At which pressure does the product of resistivity and mean free path of TiCu (P4/nmm) come to 10.305 ×10⁻¹⁶ Ω m², within 0.010 ×10⁻¹⁶ Ω m²? Runs with PBEsol in the unnamed code were made to find out. No runs were possible between or beyond the listed settings, which were 0, 1.5, 3, 4.5 and 6 GPa.

At 0 GPa, the first run gave 10.521 ×10⁻¹⁶ Ω m².

After the first run at an extreme setting gave a value that was too high, the search was limited to settings on one side. The result for 3 GPa was 10.388 ×10⁻¹⁶ Ω m².

The last two runs, joined by a straight line, met the target near 4.9 GPa. The next run used 4.5 GPa, as near as was available, and gave 10.302 ×10⁻¹⁶ Ω m².

With this the target was reached within the tolerance. The search took three runs in total.